For 14 crystals of three elements, the question is which one has a bulk modulus of 52 GPa, give or take 9 GPa. The bulk modulus of each candidate is calculated in turn with MACE-MPA-0 in MACE.

Listed below is the mean nearest-neighbour distance of the candidates, as found in earlier calculations.

```
candidate,structure,mean nearest-neighbour distance (Å)
Hf3WO8,C222,2.067
Ga6AsN5,P3m1,2.005
Fe3Ni2Re3,Amm2,2.556
Ti3AlC2,P6_3/mmc,2.232
TiNb3N4,Pm-3m,2.201
Hf2GeO6,P-3m1,2.104
RbBiO2,R-3m,2.588
Ge3Se2S,P-3m1,2.781
AuSbTe2,R3m,2.900
Al2TeS,P4/mmm,2.779
Al5Sb2P3,R3m,2.455
Co2RhW,P4/mmm,2.613
TiWO4,P2_1/c,1.974
YMnBi2,I4/mmm,3.022
```

Guided by earlier results for crystals of three elements, the search assumes that a larger mean nearest-neighbour distance mostly means a lower bulk modulus. The search begins with Ga6AsN5, which gives 112 GPa. That is too high, so a crystal with a larger mean nearest-neighbour distance comes next: Ti3AlC2, with 2.232 Å. It gives 141 GPa. Contrary to the rule of thumb, Ti3AlC2 took the value further from the target. Clearly mean nearest-neighbour distance does not decide everything, and the search continues. Since the value is above the target, a candidate with a larger mean nearest-neighbour distance is chosen: Fe3Ni2Re3, at 2.556 Å. Its result is 225 GPa. This does not fit the rule of thumb: the result for Fe3Ni2Re3 is further from the target, showing that mean nearest-neighbour distance alone does not settle it. The search continues. With the result too high, YMnBi2 follows, having a larger mean nearest-neighbour distance of 3.022 Å. It gives 57 GPa. With this result, the search has found its crystal.